The energy above the undeformed crystal of Si (diamond) was to be brought to 8.6 meV/atom, within 1.0 meV/atom, by choosing the biaxial strain in the plane normal to [001]. Each run used r2SCAN in the unnamed plane-wave code. Runs were possible only at +0.5, +1, +1.5, +2, +2.5 and +3 %.

Run 1 was made at +0.5 % and gave 0.6 meV/atom. The last value came out too low. As the energy rises as the crystal is deformed further, the appropriate side was clear, and +2 % produced 8.9 meV/atom. This was close enough to 8.6 meV/atom to end the search. In total it took two runs.